This record covers a search among 11 crystals that contain iron for a density of states near the Fermi level of 0.37 states/eV per atom within 0.02 states/eV per atom. The density of states near the Fermi level of each candidate was calculated individually, using r2SCAN in VASP. The crystal structures had been relaxed with PBE beforehand. The candidates and their known mean atomic mass were as follows.

```
candidate   structure  mean atomic mass (u)
Fe4Ni            R-3m                  56.4
FeCu3Sb2         P4mm                  81.7
SrCaNbFeO6      F-43m                  37.2
Fe5Co4Ni       P4/mmm                  57.4
FeO         NiAs type                  35.9
NaScFe2O4      P4/mmm                  30.5
Ca2ZrFeO6       Fm-3m                  32.3
LiScFe2O4      P4/mmm                  28.4
NaNb2FeO6      P4/mmm                  36.1
Fe2TeSe         P-6m2                  79.6
Fe3Pd2         I4/mmm                  76.1
```

The choice was guided by earlier results for crystals that contain iron, among which a higher mean atomic mass mostly went with a higher density of states near the Fermi level. The initial candidate, Fe2TeSe, yielded a density of states near the Fermi level of 0.87 states/eV per atom. The value was above the target. LiScFe2O4 followed, with a lower mean atomic mass of 28.4 u, and yielded 0.27 states/eV per atom. A linear estimate from the last two results placed the target near a mean atomic mass of 36.9 u. The closest remaining candidate, SrCaNbFeO6 at 37.2 u, returned 0.55 states/eV per atom. A straight-line estimate through the two latest results pointed to a mean atomic mass near 31.5 u. Among the candidates left, Ca2ZrFeO6 (32.3 u) was closest. Its result was 0.36 states/eV per atom. The result met the target of 0.37 states/eV per atom within the tolerance, so this was the crystal being sought.